**The pressure needed for a chosen maximum zone-centre phonon frequency without LO shift in Na3InF6 (Fm-3m)**

Target: a maximum zone-centre phonon frequency without LO shift of 539.95 cm⁻¹ for Na3InF6 (Fm-3m), with a tolerance of 10.00 cm⁻¹. We vary the pressure and calculate each case with PBEsol in Quantum ESPRESSO 7.5. Any run has to use one of 0, 5, 10 and 20 GPa. Settings in between are not available.

Starting from 20 GPa, we obtain 742.47 cm⁻¹. The first run used an end of the available range and gave a value above the target. Only settings on one side remain, so 10 GPa is run next. It gives 649.86 cm⁻¹.

The linear estimate from the last two runs is about -1.9 GPa. The nearest setting we can use is 0 GPa: 541.69 cm⁻¹. That is inside the tolerance. No further runs are needed.